### A search over biaxial strain in the (10-10) plane for a target density in HfSiC2 (P6_3mc)

At which biaxial strain in the (10-10) plane does HfSiC2 (P6_3mc) reach a density of 7.39 g/cm³, within 0.01 g/cm³? We determine this by SevenNet-0 calculations with SevenNet. Each run must use one of the settings 0, +0.5, +1 and +1.5 %. Other settings are not available.

We begin with 0 %, which yields 7.47 g/cm³. Known from physics: stretching a crystal usually lowers its density. With the current value too high, the search moves to +0.5 % and obtains 7.43 g/cm³. A straight line through the last two runs reaches the target at about +1.00 %. The nearest available setting is +1 %, which gives 7.39 g/cm³. The result is within the tolerance, which completes the search. In total we made three runs.